Screening crystals that contain cadmium for a wanted band gap

Among 11 crystals that contain cadmium, the goal is a band gap of 2.43 eV, within 0.10 eV. Candidates are calculated individually with GLLB-SC using GPAW. Before these calculations, the structures had been relaxed with a different method, PBEsol.

The table below lists the mean atomic mass of each candidate, which is known in advance.

| candidate | structure | mean atomic mass (u) |
|---|---|---|
| MgZnCd2F8 | Immm | 38.87 |
| ZnCd6S7 | Cm | 68.88 |
| Cd3HgTe4 | P3m1 | 131.03 |
| BeCd2HgSe4 | Pmm2 | 93.79 |
| SrCd2P2 | P-3m1 | 74.88 |
| MgCd2Te3 | P3m1 | 105.32 |
| MgCdTe2 | P-4m2 | 97.98 |
| Mg3Zn6Cd3Se4S8 | Cm | 57.28 |
| ZnCd5S6 | R3 | 68.32 |
| Cd3Te2S | Imm2 | 104.08 |
| Sc2CdSe4 | I-4 | 74.03 |

To choose the next candidate, it helps that for crystals that contain cadmium a higher mean atomic mass has mostly gone with a smaller band gap in earlier results. I started with Mg3Zn6Cd3Se4S8, whose band gap comes out as 2.77 eV. Too high, so the next choice is ZnCd5S6, whose mean atomic mass is higher at 68.32 u. The result is 2.58 eV. Fitting a straight line to the last two results suggests a mean atomic mass of about 77.04 u. Among the remaining candidates, SrCd2P2 (74.88 u) is nearest, and it gives 1.71 eV. The linear estimate from the last two results is a mean atomic mass of roughly 69.45 u. ZnCd6S7, with 68.88 u, is the closest of those left, and its result is 2.45 eV. That does it: ZnCd6S7 gives 2.45 eV, close enough to 2.43 eV. The search took four runs.